The question is at which pressure the band gap of KI (NiAs type) reaches 4.95 eV, within 0.02 eV. Calculations with HSE06@PBE in GPAW 26.7.0 answer it. Geometries come from a separate, earlier relaxation with PBE. Calculations are available only at 0, 1, 2 and 3 GPa, so the answer must be chosen from these settings.

Starting at 0 GPa gives 4.66 eV. The opening run, at the outermost setting, returned a value that is too low. The remaining candidates all lie on one side of it, so 2 GPa follows, with a result of 4.95 eV. With this result inside the tolerance, the search stops.